The band gap of Zr2HfTiO8 (Cmm2) as a function of biaxial strain in the (001) plane

The question here: at what biaxial strain in the (001) plane does the band gap of Zr2HfTiO8 (Cmm2) reach 2.65 eV, within 0.01 eV? We answer it with PBEsol calculations in VASP. Calculations can be done at -4.5, -3, -1.5 and 0 % and at no other settings.

The first run, at -4.5 %, gives 2.78 eV. We started at the edge of the range and landed too high. From here the search can only go one way, so we try -1.5 %. This gives 2.65 eV. This lands close enough to 2.65 eV, and we stop.